## Finding the biaxial strain in the (001) plane at which HfTi2N3 (C2/m) reaches a target mean nearest-neighbour distance

To find the biaxial strain in the (001) plane at which the mean nearest-neighbour distance of HfTi2N3 (C2/m) is 2.126 Å, within 0.003 Å, I ran a series of calculations with PBEsol in VASP 6.6.1. Bear in mind that the calculations can be set up at -3, -1.5, 0, +1.5 and +3 % and at no other settings.

The first setting was 0 %, with a result of 2.111 Å.

Since the value was too low and stretching a crystal usually moves its atoms apart, the sensible next step was +1.5 %. It gave 2.125 Å. Since this lies within the tolerance, the search was complete after two runs.